Dependence of the strain normal to the plane of ZnCdTe2 (Cm) on biaxial strain in the (001) plane

Sought: the biaxial strain in the (001) plane that gives ZnCdTe2 (Cm) a strain normal to the plane of 1.54 % ± 0.30 %. Method: MACE-MPA-0+D3(BJ). Program: MACE. Calculations are available only at -3, -1.5, +1.5 and +3 %.

At +3 %, the calculation yields -3.39 %.

The result is too low. The next setting, -1.5 %, was taken on the side indicated by the fact that a crystal that is stretched in a plane usually gets thinner across it. It gave 1.62 %.

This meets the target within the tolerance. No further runs were made.

Exactly 1.54 % corresponds, by interpolation between the runs, to about -1.43 %.